This part asks at which biaxial strain in the (001) plane the density of LiSbSe2 (Cm) comes to 5.51 g/cm³, with a tolerance of 0.02 g/cm³. To answer this, calculations were run with LDA in VASP 6.6.1. Calculations can only be carried out at the following settings: -3, -1.5, 0, +1.5 and +3 %.

The value at +1.5 %, the first setting tried, is 5.23 g/cm³.

Because stretching a crystal usually lowers its density, and the value at this point is too low, it makes sense to move to 0 %. This run gave 5.34 g/cm³.

A straight line through the last two runs reaches the target at about -2.3 %. The nearest setting available is -3 %, which gives 5.57 g/cm³.

With the target between the results for -3 % and 0 %, the setting -1.5 % is tried next. It gives 5.46 g/cm³.

In the end, no setting meets the tolerance. The target of 5.51 g/cm³ is bracketed by the neighbouring settings -3 % and -1.5 %, of which -1.5 % is closer, giving 5.46 g/cm³. If the result changes linearly between them, the target would be reached at about -2.2 %.